Calculations with LDA, run in the unnamed plane-wave code, are made one candidate at a time to find which of 9 point defects in crystals that contain ruthenium reaches a defect formation energy of 6.50 eV, within 0.10 eV.

The outward shift of the neighbours of each candidate is known from earlier calculations and is listed below.

| candidate | crystal structure | defect | mean outward shift of neighbours (Å) |
|---|---|---|---|
| La7PdRuTe2 | Cm | La vacancy (site 1 of 7), cell of 32 atoms | 0.0 |
| RuSi | P2_13 | Ru vacancy, cell of 31 atoms | −0.1 |
| Y2Ru2O7 | Fd-3m | O vacancy (next to 4 Y), cell of 43 atoms | 0.1 |
| Ru3Mo | P6_3/mmc | Ru vacancy, cell of 23 atoms | 0.0 |
| TaNbRu6 | C2/m | Ru vacancy (next to 1 Nb, 8 Ru and 3 Ta), cell of 31 atoms | 0.0 |
| Ru3OsB8 | Amm2 | Ru vacancy (site 2 of 2), cell of 35 atoms | −0.1 |
| EuRu4P12 | Im-3 | Ru-on-P antisite, cell of 34 atoms | 0.0 |
| NiRuSi2 | P2_1 | Ru vacancy, cell of 31 atoms | −0.1 |
| CoPd2RuSi8 | P2/m | Co-on-Pd antisite (site 1 of 2), cell of 24 atoms | −0.1 |

Within point defects in crystals that contain ruthenium, those with a larger outward shift of the neighbours have mostly shown a higher defect formation energy in earlier results, and this guides the search.

Calculating the Ru vacancy in RuSi first gives a defect formation energy of 0.22 eV. The value falls short of the target, so the next choice is the O vacancy in Y2Ru2O7, whose outward shift of the neighbours is larger at 0.1 Å. Its result is 6.49 eV. That matches the target of 6.50 eV, so this is the crystal that was sought.